### Search over pressure for a chosen mean nearest-neighbour distance of CuScO2 (P-6m2)

Calculations with PBEsol in Quantum ESPRESSO 7.5 are used to find the pressure at which CuScO2 (P-6m2) has a mean nearest-neighbour distance of 2.061 Å, within 0.002 Å. The set of permitted settings is limited to 0, 2.5, 5 and 7.5 GPa.

The initial run is made at 0 GPa and gives 2.089 Å.

It is known that pressure usually brings the atoms closer together. As the value so far is too high, 5 GPa is the appropriate next setting. It yields 2.061 Å.

With this result inside the tolerance, the workflow finishes after two runs.